**Finding the strain along [001] under uniaxial stress that gives Si4GeC3 (Amm2) a desired mean nearest-neighbour distance**

We want to find the strain along [001] under uniaxial stress at which Si4GeC3 (Amm2) has a mean nearest-neighbour distance of 1.960 Å, to within 0.001 Å, using r2SCAN calculations in VASP. Calculations are available only at the following settings: -2, -1, 0, +1 and +2 %.

Starting at 0 %, the result is 1.957 Å. With the result too low, we can rely on a simple physical fact: stretching a crystal usually moves its atoms apart. The setting that this suggests next is +1 %, and it gives 1.960 Å. The result lies within the tolerance of the target value, so no further runs are needed.